I look among 13 crystals of space group P4/mmm that contain tungsten for one with a formation energy of −0.2611 eV/atom, to within 0.0400 eV/atom. Each candidate is calculated in turn with PBE in Quantum ESPRESSO. For each candidate the mean nearest-neighbour distance is already known from earlier calculations, as follows.

| candidate | mean nearest-neighbour distance (Å) |
|---|---|
| WMoN2 | 2.1640 |
| RbWP2F | 2.5161 |
| PtW | 2.7380 |
| Al5CuWMo | 2.6696 |
| TiWN2 | 2.1394 |
| RbWN2F | 2.2010 |
| KWN2F | 2.1789 |
| PdW | 2.7263 |
| Ta3W | 2.8375 |
| WMoO6 | 1.9108 |
| TaWC2 | 2.2092 |
| VWGe4 | 2.6725 |
| RbWAs2F | 2.5567 |

I go by a trend from earlier results for crystals of space group P4/mmm that contain tungsten: the ones with a larger mean nearest-neighbour distance mostly also have a higher formation energy. First candidate: KWN2F. Its formation energy comes out as −0.7837 eV/atom. That is below the target. I move to a larger mean nearest-neighbour distance and take RbWP2F (2.5161 Å), which gives −0.5356 eV/atom. Too low, so next a crystal with a larger mean nearest-neighbour distance: VWGe4, at 2.6725 Å. It gives −0.0381 eV/atom. Taking the last two results as a straight line, the target lies at a mean nearest-neighbour distance near 2.6024 Å, so I calculate RbWAs2F (2.5567 Å) next: −0.4424 eV/atom. Drawing a straight line through the last two points, I expect the target near a mean nearest-neighbour distance of 2.6086 Å. I take Al5CuWMo (2.6696 Å) and get −0.2086 eV/atom. Stopping the search. The rule I followed, together with the results so far, points to a mean nearest-neighbour distance between 2.5567 Å and 2.6696 Å for the crystal I am after. I have no untried candidate in that window. Of everything I computed, Al5CuWMo came closest, at −0.2086 eV/atom.